Which of 9 crystals that contain arsenic has a band gap of 1.55 eV, within 0.06 eV? Candidates are calculated one by one with LDA in GPAW. Geometries were taken from r2SCAN relaxations done before these calculations.

Already at hand is the mean atomic mass of every candidate:

| candidate | structure | mean atomic mass (u) |
|---|---|---|
| Ga2BSbAs2 | P3m1 | 70.31 |
| Al3InAs2P2 | Pm | 50.94 |
| SiSnPb2As4 | I-4 | 107.61 |
| Al8Sb6AsP | Amm2 | 65.77 |
| Ag3As | Pmm2 | 99.63 |
| RuAs | Pnma | 88.00 |
| AlAsS4 | I-4 | 38.36 |
| In2SbAs | P-4m2 | 106.58 |
| BAs | zinc blende | 42.87 |

In earlier results on crystals that contain arsenic, mean atomic masses and band gaps mostly move in opposite directions: a higher mean atomic mass, a smaller band gap. That guides the choice. Starting with RuAs gives 0.00 eV. To bring the value up, the next candidate has a lower mean atomic mass: AlAsS4 (38.36 u). It returns 1.52 eV. That matches 1.55 eV within the tolerance, so this is the crystal.